Biaxial strain in the (0001) plane as a handle on the strain normal to the plane of Te (P3_221)

At which biaxial strain in the (0001) plane does the strain normal to the plane of Te (P3_221) come to 0.60 %, within 0.10 %? Calculations with rev-vdW-DF2 in CP2K 2026.2 answer this. The settings that can be run are -1.6, -0.8, +0.8 and +1.6 %, and nothing in between.

We start at +1.6 % and obtain -1.21 %. So far the result is too low, and it is known that a crystal that is stretched in a plane usually gets thinner across it. The search therefore continues with +0.8 % and obtains -0.61 %.

Next, a linear estimate from the last two runs gives about -0.81 %, so the run is made at -0.8 %. It gives 0.62 %. That is close enough to 0.60 % to lie within the tolerance, so the search stops after three runs.